To identify which of 10 crystals that contain sulfur reaches a Young's modulus of 53.3 GPa within 2.0 GPa, the Young's modulus is calculated candidate by candidate with MACE-MPA-0+D3(BJ) as implemented in MACE 0.3.16. Values of the formation energy are available from earlier calculations for all candidates and are collected in the table below.

\begin{tabular}{lr}
\hline
candidate & formation energy (eV/atom) \\
\hline
Bi2Sb2Te3S3 (Cm) & -0.256 \\
Hf2TiSe3S3 (P3m1) & -1.441 \\
Ti4SN4O (Cm) & -1.550 \\
Zr3Hf3SN6O2 (Cm) & -2.072 \\
Hf2PtS6 (C2/m) & -1.204 \\
Na4TiZn2SnSe6S2 (Cm) & -0.901 \\
Lu4S5O (C2) & -2.389 \\
TiPtS4 (P2/m) & -0.835 \\
Y2GaInS6 (P-6m2) & -1.371 \\
CdHgSeS (P3m1) & -0.415 \\
\hline
\end{tabular}

Among crystals that contain sulfur, a higher formation energy has been found in earlier results to go mostly with a lower Young's modulus, and the selection was guided accordingly.

The first candidate is CdHgSeS, for which a Young's modulus of 30.6 GPa is obtained. The value is too low, and TiPtS4, having a lower formation energy of −0.835 eV/atom, is therefore examined. It gives 53.2 GPa. This crystal meets the target within the tolerance and is thus the one being looked for.